**Search over thickness of a hydrogen-capped film with (001) faces for a chosen electron affinity of Sn (diamond)**

An electron affinity of 4.046 eV, within 0.020 eV, is targeted for Sn (diamond) by varying the thickness of a hydrogen-capped film with (001) faces. All runs were made in VASP with PBEsol. Calculations can be carried out at 4.9, 6.5, 8.2 and 9.8 Å only.

At 4.9 Å, a value of 3.735 eV is obtained.

A result that is too low at the edge of the range leaves only one direction open. Accordingly, 8.2 Å was chosen next, giving 4.041 eV. The target of 4.046 eV is thus met within tolerance, and the search stops here.